Finding the thickness of a film with (001) faces that gives VB (Cmcm) a chosen work function

The thickness of a film with (001) faces is varied until the work function of VB (Cmcm), calculated with r2SCAN in VASP 6.6.1, lies within 0.01 eV of 3.94 eV. Relaxation of the structures was done separately, with PBE. Calculations are available only at 4.5, 5.9, 7.4 and 8.9 Å.

At 7.4 Å, the first run gives 3.98 eV. A second run is needed to find the direction, as the value is too high. At 4.5 Å it gives 4.17 eV. Reversing direction, a run at 8.9 Å gives 3.94 eV. This meets the target of 3.94 eV within the tolerance after three runs.